CoBiO3 (P4mm): mean nearest-neighbour distance against pressure

The goal is a mean nearest-neighbour distance of 1.952 Å for CoBiO3 (P4mm), within 0.001 Å. The setting varied is the pressure. Calculations use PBEsol in GPAW. Runs are possible only at the following settings: 0, 5, 10 and 15 GPa.

Run one uses 15 GPa. It yields 1.936 Å. The current value is too low. It is known that pressure usually brings the atoms closer together. The search therefore moves to 5 GPa, which gives 1.952 Å. This value lies within the tolerance. The search is complete after two runs.